We want to find the biaxial strain in the (001) plane at which the mean nearest-neighbour distance of Ni4SiGe3 (Pm) reaches 2.315 Å, within 0.001 Å. To answer this, we run calculations with PET-MAD-S 1.6 in UPET 0.3.1. We can only run the calculations at -2, -1, 0, +1 and +2 %.

At 0 %, our first run yields 2.312 Å.

The current value is too low, and stretching a crystal usually moves its atoms apart. The next setting is therefore +1 %. It returns 2.316 Å.

The search stops here, with two runs in total, because this value matches 2.315 Å closely enough.

If we interpolate between the runs, we find that exactly 2.315 Å lies at about +0.75 %.